Identifying a crystal with a prescribed work function among sheets that contain niobium

To find a crystal among 12 sheets that contain niobium whose work function equals 5.583 eV within 0.030 eV, we calculated the work function candidate by candidate using PBE+D3(BJ) in the unnamed code. Earlier calculations provide the mean nearest-neighbour distance for each candidate, and these values are collected in the following table.

```
candidate	form	mean nearest-neighbour distance (Å)
NbCoTe2	single layer	2.54
NbO2	single layer	2.08
ZrHf2Nb2S10	single layer	2.51
NbSnSe2S2	2 layers	2.53
NbMoSe4	2 layers	2.55
NbW2Se2S4	2 layers	2.44
ScNb2InSe4S4	single layer	2.50
NbSnS4	2 layers	2.48
NbWMo2S8	2 layers	2.41
NbSeS	single layer	2.51
NbMoS4	2 layers	2.42
NbSbS4	2 layers	2.48
```

Earlier results for sheets that contain niobium show that those with a larger mean nearest-neighbour distance mostly have a smaller work function, and this trend guided the choice among the candidates. The first candidate, NbCoTe2, gives a work function of 4.349 eV. As the value lies below the target, the search continued with NbMoS4, which has a smaller mean nearest-neighbour distance of 2.42 Å and gives 6.052 eV. A straight line through the last two results puts the target at a mean nearest-neighbour distance of about 2.45 Å. Of those left, NbW2Se2S4 comes nearest (2.44 Å), and it gives 5.609 eV. This crystal is therefore the one sought, and the search ended after three runs.